The biaxial strain in the (001) plane at which the band gap of SrTi2PbO6 (Amm2) reaches 2.244 eV, within 0.030 eV, is determined from PBEsol calculations performed with Quantum ESPRESSO. Calculations were restricted to -3, -2, -1 and 0 %.

The search is started at -2 %, where 2.042 eV is obtained. A value below the target is obtained, so a second point is required to establish the trend. At -3 %, 2.257 eV results. The target of 2.244 eV is thus met within the tolerance, and no further runs were required. By interpolating between the calculated points, a value of precisely 2.244 eV is expected near -2.94 %.